ZrO2 (I4_1/amd): strain along [001] under uniaxial stress required for a specified minimum direct gap

This search looks for the strain along [001] under uniaxial stress that brings the minimum direct gap of ZrO2 (I4_1/amd) to 6.124 eV, to within 0.004 eV, using HSE06@PBE calculations in GPAW. These calculations start from structures relaxed with another method, PBEsol. Only the settings -1, -0.5, 0, +0.5 and +1 % are supported for runs.

The first run, at +0.5 %, gives 6.145 eV. With one result too high and no direction known, the next run goes to +1 %. It gives 6.167 eV.

The linear estimate from the last two runs is about +0.02 %. The run at 0 %, the closest available setting, gives 6.125 eV. This is within the tolerance of the target, and the search ends after three runs.